## The pressure at which Al3B5N8 (P-6m2) reaches the wanted lattice parameter a

The question was at which pressure the lattice parameter a of Al3B5N8 (P-6m2) reaches 2.768 Å, to within 0.002 Å. I've tried to answer it with r2SCAN+D3(BJ) calculations in VASP. The set-up only allows runs at 0, 2, 4, 6 and 8 GPa, so I can't check any intermediate values.

To begin with I did a run at 0 GPa and got 2.776 Å. So far the value had come out too high. As pressure usually shortens the lattice parameters, the sensible next step was 4 GPa, and that run gave 2.746 Å. Fitting a straight line to the last two runs points to about 1.1 GPa. The run at 2 GPa, as close to that as the settings allow, gave 2.767 Å. That falls within the tolerance, so no further runs were needed.